Goal: find the thickness of a film with (10-10) faces that brings the mean nearest-neighbour distance of CrPdSb2 (P-3m1) to 2.686 Å within 0.003 Å, using PBEsol calculations in Quantum ESPRESSO 7.5. The settings open to me are 3.5, 7.1, 10.6 and 14.1 Å. Nothing in between can be run.

My first setting was 3.5 Å, which gives 2.646 Å. I began at one end of the available settings. The value was too low, so the only settings left to try were on one side, and I continued with 10.6 Å. It gave 2.687 Å. The result is within tolerance of the target, so no further runs are needed. Total: two runs.